At what share of Si replaced by Sn does the maximum zone-centre vibration frequency of SiGe (zinc blende) reach 421 cm⁻¹, within 9 cm⁻¹? Calculations with r2SCAN in the unnamed plane-wave code are used to answer this. Only the settings 0, 25, 50, 75 and 100 % may be used for the runs.

Starting at 100 %, one obtains 236 cm⁻¹. The search began at the end of the range. That first value was too low. So the remaining settings all lie on one side. Next comes 75 %, which gives 349 cm⁻¹. The straight line through the two most recent results meets the target at about 59 %. The nearest possible setting is 50 %, and it gives 379 cm⁻¹. Drawing a straight line through the two latest results gives roughly 15 %. The run is made at 25 %, the nearest available, and returns 392 cm⁻¹. The change was in the right direction but too small, and 0 %, further along, is tried next, giving 415 cm⁻¹. This falls within the tolerance of the target, so the search ends.